Which of the crystals of space group Cm has the minimum direct gap I am after

Using HSE06@PBE in GPAW 26.7.0, I compute the minimum direct gap of one candidate after another among 10 crystals of space group Cm until one is at 4.170 eV to within 0.100 eV. The structures are not relaxed at this level. I took them from a PBE relaxation done beforehand.

The mean atomic mass is already known for every candidate and is listed below.

| candidate | mean atomic mass (u) |
|---|---|
| GeSnSb4S8 | 66.8 |
| Si7Ge3 | 41.4 |
| ZrHf2SiSe8 | 92.3 |
| Al2SbP | 51.7 |
| ZrHf2SiO8 | 50.4 |
| Mg3ZnO4 | 25.3 |
| MgCdSeS | 61.9 |
| YInB2N4 | 35.2 |
| Ga4TeSe2S | 74.6 |
| Al3Ga2Sb3As2 | 73.6 |

Among crystals of space group Cm, a higher mean atomic mass has mostly gone with a smaller minimum direct gap in earlier results, so I let that guide the choice.

For Si7Ge3, the first candidate, the result is 1.386 eV. Below target. Next candidate: Mg3ZnO4, mean atomic mass 25.3 u, which is lower. It gives 4.208 eV. That matches 4.170 eV within tolerance, so I have my crystal.